Which pressure brings the volume per atom of NbMnP2 (P-3m1) to 14.10 Å³, within 0.02 Å³? MACE-MPA-0 calculations in MACE give the answer. Calculations can be done at 0, 1.5, 3 and 4.5 GPa and at no other settings.

The first run, at 4.5 GPa, gives 13.87 Å³.

Pressure lowers the volume per atom. With the current value too low, the next setting is 1.5 GPa, which yields 14.10 Å³.

With this result inside the tolerance, the search is complete.